Finding a crystal with a target minimum direct gap among crystals of space group R3

Which of 14 crystals of space group R3 has a minimum direct gap of 2.17 eV, within 0.10 eV? We answer this by calculating the minimum direct gap with revTPSS in VASP, one candidate after the other. We did not relax the structures with the same method: that step was done with PBE. The table below lists the mean atomic mass of each candidate, which is already known.

\begin{tabular}{lr}
\hline
candidate & mean atomic mass (u) \\
\hline
InFe2BiO6 & 53.15 \\
ScAl2InO6 & 30.97 \\
Li2HfWO6 & 47.22 \\
Mg2TiGeO6 & 26.51 \\
AlGaIn2S6 & 51.87 \\
KLiTaNbO6 & 41.59 \\
ScIn3O6 & 48.54 \\
Mg2ZrGeO6 & 30.85 \\
Li2GeTeO6 & 31.01 \\
ScGaIn2O6 & 44.03 \\
Li2WSnO6 & 41.24 \\
MgZn5O6 & 37.27 \\
AlFe2BiO6 & 44.36 \\
NaLiTaNbO6 & 39.98 \\
\hline
\end{tabular}

In earlier results for crystals of space group R3, the minimum direct gap has mostly been smaller where the mean atomic mass is higher, so the mean atomic mass serves as a guide for picking candidates. Our first calculation, for Li2WSnO6, gives a minimum direct gap of 3.00 eV. Since the value is too high, we pick ScIn3O6, whose mean atomic mass is higher at 48.54 u. The calculation gives 2.16 eV. Since this matches 2.17 eV within the tolerance, the search ends with this crystal.